**Setting biaxial strain in the (0001) plane to reach a chosen volume per atom in SiC (R3m)**

For SiC (R3m), the question is which biaxial strain in the (0001) plane yields a volume per atom of 10.17 Å³, within 0.01 Å³. The answer is sought through PBEsol calculations performed with VASP. The admissible settings are limited to -1.5, -1, -0.5 and 0 %.

At 0 %, the initial calculation yields 10.35 Å³. At this stage the result is too high. It is known that stretching a crystal usually gives it more volume. The search therefore moves to -1 %, where the value is 10.17 Å³. This meets the target within the tolerance. The search concludes after two runs.